# The minimum direct gap of Li4TeSeO8 (Amm2) as a function of biaxial strain in the (001) plane

The aim is to find the biaxial strain in the (001) plane that brings the minimum direct gap of Li4TeSeO8 (Amm2) to 3.006 eV, to within 0.010 eV. Calculations use SCAN in VASP. Before these calculations, the crystal structures were relaxed with PBEsol. Any run has to use one of -3, -1.5, 0, +1.5 and +3 %.

The first run, at 0 %, gives 3.033 eV. That is too high, and one run does not show which way to go, so a second run follows at +3 %. It gives 3.105 eV.

The linear estimate from the last two runs is about -1.1 %. At -1.5 %, the nearest setting available, the result is 2.970 eV. Neither -1.5 % nor 0 %, which are neighbours among the available settings, gives a result within the tolerance, although 3.006 eV lies between the two. Of these, 0 % is closer, with 3.033 eV. A linear estimate places the target near -0.6 %.